Which of 11 crystals that contain germanium has a formation energy of -2.804 eV/atom, within 0.090 eV/atom? The formation energy is calculated for one candidate at a time with MACE-MPA-0 in MACE. For each candidate, the mean nearest-neighbour distance is already known from earlier calculations:

| candidate | structure | mean nearest-neighbour distance (Å) |
|---|---|---|
| Ti3TaSi2Ge2 | Pmmm | 2.606 |
| Ge2N2O | C2/m | 1.862 |
| Ge4SnTe5 | I4/mmm | 2.987 |
| GeSb7 | R3m | 2.861 |
| MgGeO3 | R-3 | 1.920 |
| CoIrGe | P6_3/mmc | 2.478 |
| Li4Hf2SiGeO10 | P-4m2 | 1.851 |
| Pd2Si3Ge | Pn-3m | 2.553 |
| Li4ZnAg2Ge | R3m | 2.684 |
| Pt8SiGe3 | P-6m2 | 2.544 |
| CaBe2Ge2 | P4/nmm | 2.494 |

The choice is guided by a trend seen in earlier results for crystals that contain germanium: those with a larger mean nearest-neighbour distance mostly show a higher formation energy.

The search starts with Ti3TaSi2Ge2, whose formation energy comes out as -0.398 eV/atom. To bring the value down, a crystal with a smaller mean nearest-neighbour distance is chosen: Li4Hf2SiGeO10, at 1.851 Å. It gives -2.778 eV/atom. This is the crystal the search was looking for, found after two runs.